The target is a mean nearest-neighbour distance of 2.349 Å for NiGe (Pnma), with a tolerance of 0.001 Å. We vary the biaxial strain in the (001) plane and calculate each setting with MACE-MPA-0 in MACE. We can run the calculation at -3.6, -2.4, -1.2 and 0 %, and at no other setting.

We start at -2.4 % and obtain 2.343 Å. The result so far is too low, and stretching a crystal usually moves its atoms apart. On that basis the search continues with 0 %, which returns 2.355 Å. Following a straight line through the last two runs leads to roughly -1.2 %. The closest available setting, -1.2 %, yields 2.349 Å. That is close enough to the target of 2.349 Å, and the search stops after three runs.